For MgGeP2 (I-42d), the question was at which share of Mg replaced by Be its mean nearest-neighbour distance would equal 2.27 Å, within 0.01 Å. It was answered with LDA calculations run in GPAW. The calculations could be set up only at the following settings: 0, 25, 50, 75 and 100 %.

The first calculation was done at 50 % and gave 2.25 Å. The value was below the target. With only one run the direction was unknown, so a second run followed at 100 %, giving 2.18 Å.

The straight line through the two latest points met the target at about 36 %. At 25 %, the nearest available setting, the result was 2.31 Å. Since 25 % and 50 % are neighbouring settings and their results enclosed 2.27 Å, no further runs were possible. Neither was within the tolerance. The closest value, 2.25 Å, came from 50 %, and a straight line between the two results reached the target at about 42 %.